This search goes through 14 crystals of four elements to find one with a band gap of 2.0 eV within 0.1 eV. Candidates are calculated one by one using PBE0+D3(BJ)-ATM in the unnamed plane-wave code. The crystal structures had been relaxed with PBEsol before these calculations.

The following table gives the known mean atomic mass for each candidate.

```
candidate,structure,mean atomic mass (u)
YSc2In2N5,P1,47.8
ZrHfTi2S8,Pm,51.8
V2AlGaSe8,C2,69.2
ScGa2InO6,Cm,39.5
KMgScN2,P-4m2,27.3
Y2ScInN4,Cm,49.2
Mg3HgTe3S,Pmm2,86.0
AlGa2InO6,Cm,37.7
Sr3Zr2TiO9,Cmmm,42.5
ScAlGa2O6,P1,30.7
YSc2In2N5,P-1,47.8
Mg4ZrGeO8,I-4,27.8
YSc2In2N5,C2/m,47.8
YSc2In2N5,Cm,47.8
```

Within crystals of four elements, earlier results link the two properties. Crystals with a higher mean atomic mass mostly have a smaller band gap, and we pick the next candidate with this in mind. First we calculate AlGa2InO6 and get 4.3 eV. Too high. We pick V2AlGaSe8, whose mean atomic mass is higher at 69.2 u, and obtain 1.6 eV. The value is below the target, so we go to a lower mean atomic mass. ZrHfTi2S8, with 51.8 u, gives 2.0 eV. With this result, the crystal we were after has been found.